## A search for a set mean nearest-neighbour distance across crystals that contain titanium

Among 11 crystals that contain titanium, we look for one whose mean nearest-neighbour distance equals 2.64 Å within 0.02 Å. MACE calculates the mean nearest-neighbour distance at the MACE-MPA-0 level for one candidate at a time. Below, the table shows the mean atomic mass already available for all candidates.

| candidate | mean atomic mass (u) |
|---|---|
| ZrTi5O6 (P-6) | 35.5 |
| TiPtSi2 (P4/mmm) | 74.8 |
| Ti2TaNbMo4 (P2_1/m) | 94.2 |
| HfTiTa2Si8 (Cm) | 67.7 |
| Ti2Ta3C5 (C2/m) | 69.9 |
| ZrTiO4 (P4/nbm) | 33.8 |
| TiNbCo9W (P4mm) | 71.3 |
| TiVCo2Si2 (P2_1/m) | 45.5 |
| Ti4CN (C2/m) | 36.2 |
| Zr2HfTiO8 (C2/m) | 44.7 |
| Sr2ZrTiO6 (P4/mmm) | 41.0 |

Earlier results for crystals that contain titanium show that a higher mean atomic mass mostly goes with a larger mean nearest-neighbour distance. This guides the choice of the next candidate. Starting with ZrTi5O6, we obtain 2.03 Å. The result falls short of the target. We move to a higher mean atomic mass and take TiPtSi2 (74.8 u), which yields 2.63 Å. That value meets the target, which identifies this crystal and ends the search.